This section describes how I searched 8 crystals of space group Cmcm for a minimum direct gap of 5.68 eV (within 0.08 eV), computing the minimum direct gap for each candidate in turn with PBE in ABINIT 10.8.3. All calculations used structures that had previously been relaxed with PBEsol. I used the already known mean atomic masses of the candidates, collected in the following table.

| candidate | mean atomic mass (u) |
|---|---|
| Zr3N2O3 | 43.71 |
| LiH2ClO | 12.08 |
| CsAgO | 85.59 |
| CsLiO | 51.95 |
| Hf3N2O3 | 76.44 |
| AgH2ClO | 32.27 |
| CsAuO | 115.29 |
| CsCuO | 70.82 |

Among crystals of space group Cmcm, a higher mean atomic mass has mostly gone with a smaller minimum direct gap in earlier results, and I chose candidates accordingly.

The first candidate is CsCuO, whose minimum direct gap comes out as 1.11 eV.

The value is below the target. Moving to a lower mean atomic mass, I calculated LiH2ClO, whose mean atomic mass is 12.08 u, and found 5.69 eV.

This crystal is therefore the one I was looking for.